The question taken up next concerns GaSb (zinc blende): which share of Ga replaced by Al gives it a maximum zone-centre vibration frequency of 330 cm⁻¹, to within 1 cm⁻¹? It is settled by calculations with PBE in GPAW. Calculations are available at 25, 50, 75 and 100 % and at no other settings.

Starting at 50 % gives a value of 317 cm⁻¹. The value falls short of the target, but one run alone does not reveal which way the setting should change. A second run at 75 % gives 320 cm⁻¹. Still short of the target after a step in the correct direction, the search continues at 100 %, which gives 330 cm⁻¹. This lies within the tolerance of the target, and the search ends after three runs.

In the table below, the runs are listed once more, in the order in which they were performed.

| share replaced (%) | max. vibration at Γ (cm⁻¹) |
|---|---|
| 50 | 317 |
| 75 | 320 |
| 100 | 330 |